The runs below search for the pressure that gives LiPN2 (I-42d) a c-axis lattice thermal conductivity at 300 K of 70.2 W/(m K), allowing 2.0 W/(m K) either way. They were done with PBEsol in VASP 6.6.1. Calculations exist at 0, 5, 10 and 15 GPa. Settings in between were not run.

At 0 GPa, the first calculation gives 42.7 W/(m K). The first run used a setting at one end of the available range, and its value came out too low. Only settings on one side of it remain, so the next run uses 5 GPa. It gives 56.0 W/(m K). Drawing a straight line through the last two results puts the target near 10.3 GPa. The closest setting that can be used is 10 GPa, and it gives 69.2 W/(m K). This meets the target of 70.2 W/(m K) within the tolerance. The search took three runs in total.